We want to find, among 11 point defects in crystals that contain tungsten, one with a maximum gap near the Fermi level of 2.10 eV, give or take 0.08 eV. Candidates are calculated one after another with PBE in VASP. The change in volume per atom of each candidate is already known from earlier calculations and is listed below.

\begin{tabular}{lrrr}
\hline
candidate & crystal structure & defect & change in volume (\%) \\
\hline
HgWTeO6 & P-42\_1m & Bi-doped, cell of 36 atoms & 0.0 \\
Li2TiWO6 & R3 & Mo-doped, cell of 40 atoms & 0.0 \\
Li2CuW2O8 & P-1 & 12.5\% N & -0.4 \\
WSBr & F-43m & 12.5\% Te & 1.3 \\
W3MoO12 & Pmm2 & Nb-doped, cell of 32 atoms & 1.2 \\
Li2ZrWO6 & R3 & 16.7\% N & 2.0 \\
Na3WN3 & Cc & Ca-doped, cell of 28 atoms & 2.1 \\
Li2HfWO6 & R3 & V-doped, cell of 40 atoms & -1.4 \\
BaWO4 & I4\_1/a & Pb-doped, cell of 24 atoms & -2.8 \\
WO3 & P4/nmm & Nb-doped, cell of 32 atoms & 0.9 \\
LiNbWO6 & R3 & Zn-doped, cell of 36 atoms & -0.7 \\
\hline
\end{tabular}

In earlier work on point defects in crystals that contain tungsten, the maximum gap near the Fermi level has generally been smaller where the change in volume per atom is larger, so we pick candidates with that in mind. The first candidate is V-doped Li2HfWO6, and its maximum gap near the Fermi level comes out as 2.25 eV. Since the value is too high, a crystal with a larger change in volume per atom comes next. That is Zn-doped LiNbWO6, at -0.7 %, and it yields 2.04 eV. That makes this the crystal we were after, and the search is complete.